The question is at which share of Na replaced by Li the density of Na4AgBr2Cl3 (Immm) reaches 3.40 g/cm³, within 0.01 g/cm³. Calculations with PBEsol in SIESTA 5.4.2 answer it. Calculations are available only at 0, 25, 50, 75 and 100 %, so the answer must be chosen from these settings.

The search begins at 100 % with a value of 3.51 g/cm³. The opening run, at the outermost setting, returned a value that is too high. The remaining candidates all lie on one side of it, so 50 % follows, with a result of 3.40 g/cm³. With this result inside the tolerance, the search stops.